At which biaxial strain in the (11-20) plane does the maximum zone-centre phonon frequency without LO shift of AlInAs2 (P3m1) reach 349.2 cm⁻¹, within 1.0 cm⁻¹? Runs with PET-OMAD-S in UPET answer this. Runs are restricted to -3, -2, -1 and 0 %, and the search is confined to these settings.

The search begins at -3 %, with a result of 356.2 cm⁻¹.

The first run used the setting at one end of the range, and its result was too high. Only settings on one side remain, so the next run used -2 %, which gave 349.1 cm⁻¹.

Since the result is within the tolerance, the search ends.

Exactly 349.2 cm⁻¹ would fall near -2.01 %, interpolated from the runs.